# A target band gap among crystals that contain sulfur

Using TASK in GPAW, we calculate the band gap of 14 crystals that contain sulfur one by one until a value of 0.746 eV, within 0.100 eV, turns up. All structures used here come from a prior relaxation with HSE06.

Below, each candidate appears with its mean atomic mass, which is already known.

```
candidate           mean atomic mass (u)
ScCuS2 (R-3m)                         43
CaAu2SiS4 (I222)                      74
CuSbS2 (Pnma)                         62
Cu2HgSiTeSeS2 (Cm)                    78
MgS (zinc blende)                     28
ZnS (wurtzite)                        49
CdAg2SnS4 (Pmn2_1)                    72
Cd2Ag4GeSnS8 (Pm)                     69
CaS (P6_3/mmc)                        36
CuInS2 (I-42d)                        61
AlGaTeS2 (Imm2)                       58
Ba4BiPS (I4mm)                       117
SnSeS (Pc)                            77
GaInS2 (R3m)                          62
```

Earlier results for crystals that contain sulfur show that those with a higher mean atomic mass mostly have a smaller band gap. We use this to guide the choice.

1. The calculation for AlGaTeS2, our first candidate, gives a band gap of 2.953 eV.
2. That result is too high, so a crystal with a higher mean atomic mass comes next: Cu2HgSiTeSeS2, whose mean atomic mass is 78 u. It gives 0.808 eV.

That matches the target within the tolerance. This crystal is the one we were looking for.